**Screening crystals of space group R3 for a wanted elastic constant C13**

Out of 11 crystals of space group R3, we want the one with an elastic constant C13 of 29.7 GPa within 5.0 GPa. The elastic constant C13 comes from MACE-MPA-0 calculations in MACE, done candidate by candidate. The table below lists the volume per atom of each candidate, taken from earlier calculations.

| candidate | volume per atom (Å³) |
|---|---|
| BaCo2SbAsO8 | 14.896 |
| Li2TiWO6 | 10.542 |
| YAl3O6 | 9.894 |
| Cr3ReSi4 | 12.964 |
| NiSiBi2O6 | 11.602 |
| ScAl2GaS6 | 18.724 |
| Ni3SO6 | 9.381 |
| Li2BiAsO6 | 11.426 |
| MnCdSn2O6 | 12.992 |
| K2NbBiO6 | 16.901 |
| RbLiBi2O6 | 14.942 |

A useful guide for crystals of space group R3: in earlier results, a larger volume per atom mostly came with a lower elastic constant C13. We choose candidates with this in mind. We begin with K2NbBiO6 and obtain 21.5 GPa. Below target, so we go to RbLiBi2O6, whose volume per atom is smaller at 14.942 Å³. Result: 29.7 GPa. That meets the target of 29.7 GPa within the tolerance, and the search stops here.